# Finding the thickness of a film with (110) faces at which AlN (zinc blende) reaches a target minimum direct gap

The aim here is to find the thickness of a film with (110) faces at which the minimum direct gap of AlN (zinc blende) equals 2.671 eV to within 0.040 eV. The calculations use r2SCAN+D3(BJ) as implemented in GPAW 26.7.0. Structural relaxation preceded these calculations and was performed with PBE. Calculations are available only at 4.7, 7.8, 10.9 and 14 Å.

Beginning at 10.9 Å, the calculation returns 3.343 eV. This is too high, and a single run does not show which direction lowers it, so a second run is made at 7.8 Å. It gives 3.268 eV.

The direction was right, but the step fell short, so the search proceeds to 4.7 Å. The result is 2.664 eV. The result is close enough to 2.671 eV to lie within the tolerance, so the search stops here.

For reference, the runs described above are listed below in the sequence in which they were made.

| thickness (Å) | minimum direct gap (eV) |
|---|---|
| 10.9 | 3.343 |
| 7.8 | 3.268 |
| 4.7 | 2.664 |